Finding the biaxial strain in the (001) plane that gives AlGa4P5 (Imm2) a chosen volume per atom

The biaxial strain in the (001) plane is adjusted until the volume per atom of AlGa4P5 (Imm2) lies within 0.060 Å³ of 20.408 Å³. Each run uses PET-OMat-S as implemented in UPET 0.3.1. The calculations are available only at the following settings: -3.6, -2.4, -1.2 and 0 %.

Starting at 0 %, the calculation returns 20.869 Å³. The value obtained so far was too high. It is known that stretching a crystal usually gives it more volume. The next run therefore used -1.2 %, on the side this points to. It gave 20.585 Å³. Following a straight line through the two latest results, the target should lie near -1.9 %. The run is made at -2.4 % and yields 20.294 Å³. The target of 20.408 Å³ is not reached within the tolerance by any available setting. It lies between the results for -2.4 % and -1.2 %, which are neighbours in the range. The result for -2.4 % is nearer, at 20.294 Å³. A linear estimate puts the target at about -1.9 %.